A search was undertaken among 9 crystals of space group P-3m1 that contain tin for a Fermi velocity of 5.539 ×10⁵ m/s, within 0.300 ×10⁵ m/s. Candidates are treated individually, with PBE in FLEUR MaX-R8.1. The structures used here were relaxed beforehand with PBEsol.

The known values of mean atomic mass for the candidates are collected in the table below.

```
candidate,mean atomic mass (u)
CoCuSn2,90
CuAuSn2,124
InAuSn2,137
SiSn,73
GeSn,96
AlAuSn2,115
Ag3Sn,111
AgSn3,116
AuSn2Bi,161
```

Among crystals of space group P-3m1 that contain tin, earlier results indicate that a higher mean atomic mass mostly goes with a higher Fermi velocity. The selection of candidates is guided accordingly.

The search started from Ag3Sn, for which the calculated Fermi velocity is 11.168 ×10⁵ m/s. The last result is too high, so a crystal with a lower mean atomic mass was taken next: CoCuSn2, with a mean atomic mass of 90 u. It gave 5.483 ×10⁵ m/s. As this agrees with the target of 5.539 ×10⁵ m/s, the crystal in question is the one sought, found after two runs.